### Search among crystals that contain tin for a given Fermi velocity

Which of the 9 crystals that contain tin has a Fermi velocity of 3.56 ×10⁵ m/s, within 0.20 ×10⁵ m/s, is found by calculating candidates in turn with LAK in VASP. The crystal structures had been relaxed with LDA beforehand.

The mean atomic mass is already known for each candidate and is listed below.

```
candidate        mean atomic mass (u)
CoNiSiSn (P4mm)                 66.11
PdSnSb2 (R3m)                  117.16
AgAuSn2 (P-3m1)                135.56
Au3Sn (P-6m2)                  177.41
AgAu2Sn (P-6m2)                155.13
InAuSn2 (P-3m1)                137.30
AuPdSn2 (P-3m1)                135.20
GeSn (P2/c)                     95.67
NiSnSb2 (R3m)                  105.23
```

For crystals that contain tin, earlier results indicate that the Fermi velocity is mostly higher where the mean atomic mass is higher. The choice of candidates follows this trend. PdSnSb2 is calculated first and gives 7.60 ×10⁵ m/s. The last result is too high, so the next candidate has a lower mean atomic mass: CoNiSiSn, with 66.11 u. It gives 3.63 ×10⁵ m/s. The tolerance is met, and the search ends with this crystal.